The task is to identify, among 11 crystals that contain sodium, one with a maximum zone-centre phonon frequency without LO shift of 502 cm⁻¹ within 40 cm⁻¹. Calculations with PBE in the unnamed plane-wave code are carried out for one candidate at a time. For each candidate, the mean nearest-neighbour distance has been determined in earlier calculations. These values are as follows.

```
candidate,mean nearest-neighbour distance (Å)
NaCNO (R3m),1.52
BaNa2Si4 (Ima2),2.71
NaSc2CuTe4 (P4/mmm),2.94
NaHg2 (P6/mmm),3.10
NaLaZr2O6 (P4/mmm),2.23
NaTl (Fd-3m),3.33
Na2FeCoF6 (C2/m),2.12
NaLiTa2O6 (R32),2.04
NaIn (Fd-3m),3.23
Ba2NaLaTi4O12 (P4/mmm),2.13
Na2SO4 (Cmcm),1.75
```

The choice among the candidates draws on earlier results for crystals that contain sodium, in which those with a larger mean nearest-neighbour distance mostly have a lower maximum zone-centre phonon frequency without LO shift.

The first candidate is NaCNO, whose maximum zone-centre phonon frequency without LO shift comes out as 2210 cm⁻¹. As the value is too high, the search moved to a larger mean nearest-neighbour distance, taking NaIn (3.23 Å). The outcome was 162 cm⁻¹. Joining the last two results by a straight line gives a mean nearest-neighbour distance of about 2.95 Å for the target. Among those left, NaSc2CuTe4 (2.94 Å) is nearest, and its result was 239 cm⁻¹. From a linear estimate through the last two points, a mean nearest-neighbour distance of about 1.95 Å is expected to meet the target. NaLiTa2O6, with 2.04 Å, lies closest, and it gave 903 cm⁻¹. A straight line through the last two results places the target at a mean nearest-neighbour distance of about 2.58 Å. Of the remaining candidates, BaNa2Si4 comes nearest, at 2.71 Å, and it gave 480 cm⁻¹. As this agrees with the target of 502 cm⁻¹, the crystal in question is the one sought, found after five runs.